**Which of the crystals that contain beryllium meets a target minimum direct gap**

We look for the crystal among 10 crystals that contain beryllium whose minimum direct gap is 3.2 eV, within 0.1 eV, and calculate the minimum direct gap of one candidate at a time with r2SCAN in GPAW. Previous calculations fix the mean nearest-neighbour distance of every candidate. The table below gathers these results.

```
candidate  structure  mean nearest-neighbour distance (Å)
BePb2SeS2       P3m1                                 2.49
Be4Te3Se       P-43m                                 2.35
BeSe        wurtzite                                 2.24
BeSe       rock salt                                 2.46
LiBeP         P4/nmm                                 2.35
BeTe        wurtzite                                 2.45
Be5HgTe6          Cm                                 2.47
BeF2          P6_222                                 1.56
MgBe2P2        P-3m1                                 2.30
Zn3BeTe4        P3m1                                 2.57
```

The choice follows a trend from earlier results for crystals that contain beryllium: those with a larger mean nearest-neighbour distance mostly have a smaller minimum direct gap. First in line is BeF2, with a calculated minimum direct gap of 9.0 eV. The value lies above the target, and Be4Te3Se, with a larger mean nearest-neighbour distance of 2.35 Å, comes next. The calculation yields 2.4 eV. The linear estimate from the two latest results points to a mean nearest-neighbour distance near 2.25 Å. The closest remaining candidate is BeSe (wurtzite), at 2.24 Å, which yields 4.6 eV. The last two results, joined by a straight line, reach the target at a mean nearest-neighbour distance of about 2.31 Å. Next comes MgBe2P2, the closest left at 2.30 Å, which gives 3.1 eV. This meets the target of 3.2 eV, so this crystal is the one sought.